Electron affinity across films with (010) faces: search for a target value

Sought here is a crystal among 12 films with (010) faces with an electron affinity of 1.39 eV, within 0.10 eV. Values come from r2SCAN in VASP, one candidate at a time. Prior to these calculations, PBEsol was used to relax the structures. Each candidate's band gap, known from earlier calculations, is shown in the table.

\begin{tabular}{lrrr}
\hline
candidate & crystal structure & film & band gap (eV) \\
\hline
K3S2Cl3O7(010) & – & 8 Å, S at the surface & 3.80 \\
Li4BrCl3(010) & C2/m & 3.6 Å & 5.77 \\
LiC(010) & Immm & 4.8 Å & 3.92 \\
Ta2O5(010) & – & 13 Å, O at the surface & 1.33 \\
MgSnO2(010) & P2\_1/m & 5.3 Å & 1.72 \\
Cu2GeSe3(010) & Cc & 11.8 Å & 0.32 \\
Ga2In3AsP4(010) & Imm2 & 8.1 Å & 1.24 \\
MgZn2Cd2Te5(010) & Imm2 & 6.7 Å & 1.82 \\
YNbO4(010) & P2/c & 10.8 Å & 3.55 \\
Y2ScAlN4(010) & C2/m & 8.1 Å & 0.94 \\
Al2SiGeO7(010) & Cm & 3.9 Å & 1.78 \\
Al2AsP(010) & Pmc2\_1 & 6.8 Å & 1.68 \\
\hline
\end{tabular}

Earlier results for films with (010) faces show that those with a larger band gap mostly have a smaller electron affinity. This guides the choice. For MgZn2Cd2Te5(010), the first candidate, the electron affinity is 3.55 eV. That is too high, so a crystal with a larger band gap is next: Li4BrCl3(010), whose band gap is 5.77 eV. It gives 1.40 eV. That matches the target of 1.39 eV, so this is the crystal the search was looking for. Total: two runs.